### Finding the thickness of a film with (11-20) faces that gives TiMoC2 (R-3m) a target surface energy

At what thickness of a film with (11-20) faces does the surface energy of TiMoC2 (R-3m) come to 2.983 J/m², within 0.020 J/m²? To find out, we ran SevenNet-0 calculations in SevenNet 0.13.0 at several settings. The settings open to us are 4.5, 6.1, 7.6 and 9.1 Å, and no runs are possible in between.

At 7.6 Å, the first calculation yields 2.641 J/m². Since the value is too low and one point alone gives no direction, we try 9.1 Å next, which yields 2.583 J/m².

Since the last step took us further from the target, the next run is at 6.1 Å, on the opposite side, and gives 2.693 J/m². The value changed the right way but fell short, so we push on to 4.5 Å, which yields 2.986 J/m². This lies within the tolerance of the target, so the search ends here, after four runs.